Which pressure gives MnHO2 (P2_1/c) a lattice parameter a of 5.114 Å, within 0.009 Å? Calculations with PBEsol, carried out in VASP, settle this. Calculations are available only at 0, 4, 8 and 16 GPa.

A first run at 0 GPa gives 5.212 Å. So far the value is too high. The relevant fact is that pressure usually shortens the lattice parameters. Accordingly, 4 GPa is tried next. Its result is 5.155 Å.

A linear estimate from the last two results points to about 6.9 GPa. The closest setting that can be used is 8 GPa. It yields 5.108 Å. With this value the target is reached within the tolerance. The search is complete.